Pressure as a means of setting the lattice parameter a of BaMnO3 (P6_3/mmc)

This entry records the search for the pressure at which the lattice parameter a of BaMnO3 (P6_3/mmc) reaches 5.6080 Å, within 0.0050 Å. Each run is a PBEsol calculation performed in VASP 6.6.1. Calculations are available only at the following settings: 0, 1.5, 3 and 4.5 GPa.

The initial setting is 1.5 GPa, and the corresponding result is 5.6379 Å. So far the result is too high. It is known that pressure usually shortens the lattice parameters. The search therefore moves to 3 GPa, which yields 5.6074 Å. The deviation from the target is within the tolerance, and the search stops here. If the runs are interpolated, a value of precisely 5.6080 Å corresponds to a setting of approximately 2.97 GPa.